# Setting the biaxial strain in the (100) plane to obtain a given mean nearest-neighbour distance for ZrHfGe2O8 (P2)

Calculations with r2SCAN in VASP 6.6.1 locate the biaxial strain in the (100) plane at which the mean nearest-neighbour distance of ZrHfGe2O8 (P2) comes to 1.9104 Å, accepting a deviation of 0.0004 Å. We compute this quantity only at -1, -0.5, 0, +0.5 and +1 %.

Starting at 0 %, we obtain a value of 1.9072 Å. Because stretching a crystal usually moves its atoms apart and the present value is too low, we choose +1 % as the next setting. It gives 1.9114 Å. We place the next run at +0.5 %, between 0 % and +1 %, whose results bracket the target, and obtain 1.9092 Å. No setting meets the tolerance. The target of 1.9104 Å lies between the results for the neighbouring settings +0.5 % and +1 %, but neither falls close enough. The closest is +1 %, with 1.9114 Å, and a straight line between the two results reaches the target at about +0.77 %.